**Locating the pressure at which P3N5 (Imm2) attains a given minimum optical phonon frequency**

We seek the pressure at which the minimum optical phonon frequency of P3N5 (Imm2) equals 278.38 cm⁻¹ to within 1.00 cm⁻¹. The calculations use PBEsol as implemented in VASP 6.6.1. Runs are limited to 0, 4, 8 and 16 GPa, and no intermediate settings are available.

Starting at 0 GPa, we obtain 250.09 cm⁻¹. At the extreme setting used first, the value was too low. Settings on one side are therefore the only ones left, and 4 GPa was tried next. It gave 262.88 cm⁻¹.

Drawing a straight line through the two most recent points gives about 8.8 GPa for the target. The closest setting we can use is 8 GPa, and it yields 268.56 cm⁻¹. From the last two runs, a linear estimate puts the target at roughly 14.9 GPa. The run at 16 GPa, the nearest available setting, gives 278.00 cm⁻¹. With this, the target of 278.38 cm⁻¹ is met within the tolerance, and the search stops here.